There are 12 crystals of space group I4/mmm. We need one with a bulk modulus of 180 GPa within 8 GPa. Each candidate is run separately with PET-OMAD-S in UPET 0.3.1. From earlier calculations, the volume per atom of every candidate is known. It is listed below.

| candidate | volume per atom (Å³) |
|---|---|
| Ba2HgH6 | 14.3 |
| BaRh2P2 | 19.2 |
| LuAg2 | 19.7 |
| SrCd2Si2 | 21.7 |
| NbPd3 | 15.0 |
| Be2Pd3 | 11.7 |
| LuAu2 | 19.4 |
| HfTi2N3 | 10.1 |
| Sc2PC2 | 12.3 |
| ZrHf2C3 | 12.4 |
| CaRu2As2 | 17.7 |
| NbW4 | 16.0 |

In earlier results for crystals of space group I4/mmm, volume per atom and bulk modulus mostly move in opposite directions. A larger volume per atom points to a lower bulk modulus. The next candidate is picked on that basis. Start: HfTi2N3, with a bulk modulus of 249 GPa. Above target. Next candidate: Ba2HgH6, whose volume per atom is larger at 14.3 Å³. Result: 34 GPa. A linear estimate puts the target at about 11.4 Å³ in volume per atom. The nearest candidate left is Be2Pd3, with 11.7 Å³. Result: 177 GPa. This is the crystal that was looked for. The search ends after three runs.